Search among 11 crystals that contain silicon for a minimum direct gap of 8.82 eV (tolerance 0.30 eV). Each candidate run separately, PBE0@PBE in GPAW. Crystal structures were relaxed with r2SCAN before these calculations. Mean atomic mass is available for every candidate:

<table>
<tr><th>candidate</th><th>mean atomic mass (u)</th></tr>
<tr><td>Si3GeO8 (Pmmm)</td><td>23.7</td></tr>
<tr><td>HfSi3O8 (P3m1)</td><td>32.6</td></tr>
<tr><td>Si3GeO8 (P3)</td><td>23.7</td></tr>
<tr><td>Si3Sn (C2/m)</td><td>50.7</td></tr>
<tr><td>SiO2 (P3_221)</td><td>20.0</td></tr>
<tr><td>Si5Ge (Cm)</td><td>35.5</td></tr>
<tr><td>SiO2 (P6_422)</td><td>20.0</td></tr>
<tr><td>Si2GeCO8 (C2)</td><td>22.4</td></tr>
<tr><td>Si7C (I-42m)</td><td>26.1</td></tr>
<tr><td>Cd4Si3GeN8 (P1)</td><td>44.9</td></tr>
<tr><td>SnSiO4 (P-42_1m)</td><td>35.1</td></tr>
</table>

The choice of candidates relies on earlier results for crystals that contain silicon, in which a higher mean atomic mass has mostly come with a smaller minimum direct gap.

First candidate: HfSi3O8. Minimum direct gap: 6.94 eV. Below target, so lower mean atomic mass next: Si7C, mean atomic mass 26.1 u, gives 1.57 eV. Against the heuristic: Si7C is further from the target. Mean atomic mass is not all that counts. Continuing. To bring the result up, SiO2 (P3_221) is calculated next, with a lower mean atomic mass of 20.0 u. It gives 8.87 eV. That meets the target of 8.82 eV, so this crystal is the one looked for. Stopped after three runs.